Runs with PBEsol in Quantum ESPRESSO 7.5 determine at which biaxial strain in the (0001) plane the phonon-limited hole mobility at 300 K in the strained plane of SrAlSiH (P3m1) comes to 231.06 cm²/(V s), within 2.00 cm²/(V s). Mobilities combine HSE06 bands (VASP) with GGA electron–phonon couplings (Quantum ESPRESSO). Calculations can be run at -2.25, -1.5, -0.75 and 0 % only.

Starting at 0 % gives 238.36 cm²/(V s). Because the first run, at the end of the range, already came out too high, the search moves to the remaining side and continues with −1.5 %: 217.08 cm²/(V s). A straight line through the last two runs reaches the target at about −0.51 %. The nearest available setting, −0.75 %, gives 229.81 cm²/(V s). This is within the tolerance. The search is complete after three runs.